Calculations with r2SCAN in the unnamed code were used to determine the strain along [100] under uniaxial stress at which the minimum direct gap of Ba3Ti2SnO9 (Cmmm) reaches 2.68 eV, within 0.01 eV. No settings other than -2.4, -1.2, 0, +1.2 and +2.4 % were considered in the calculations.

The search is started at 0 %, where 2.75 eV is obtained. This is too high, and the direction cannot be told from one run, so a second run is made at -1.2 %, giving 2.77 eV. Since the last step was in the wrong direction, the next run is made at +1.2 %, on the opposite side. It yields 2.72 eV. By a linear estimate from the last two runs, the target lies at about +3.1 %. The run is made at the nearest available setting, +2.4 %, and gives 2.68 eV. The target 2.68 eV is thereby reached within the tolerance, and no further runs were made.